Selecting from crystals that contain zirconium by volume per atom

Among 11 crystals that contain zirconium, we seek one with a volume per atom of 14.32 Å³ (within 0.40 Å³). Candidates are calculated singly, with PBE in VASP, until one meets this. The candidates, with their known mean atomic mass, are listed in the following table.

```
candidate   structure  mean atomic mass (u)
Zr2NbSiO8       P-4m2                    36
ZrTi2Co3P3       Ima2                    51
Ba3ZrNb2O9      P-3m1                    56
Zr2VRe3      P6_3/mmc                   132
Zr2GeO6          C222                    39
Sr2ZrVO6       P4/mmm                    41
ZrHf2SiO8       I-4m2                    50
ZrTa3Ge4         Pmm2                   116
ZrTiSe4         P-4m2                    76
ZrTaMn           Imma                   109
ZrHfMnSi4        Cmcm                    62
```

Among crystals that contain zirconium, a higher mean atomic mass has mostly gone together with a larger volume per atom in earlier results, and this is used to choose among the candidates.

We start with ZrTi2Co3P3. Its volume per atom is 12.87 Å³.

The result is below the target. We therefore move to a higher mean atomic mass and take Ba3ZrNb2O9 (56 u), which gives 14.43 Å³.

This crystal meets the requirement, and the search is complete.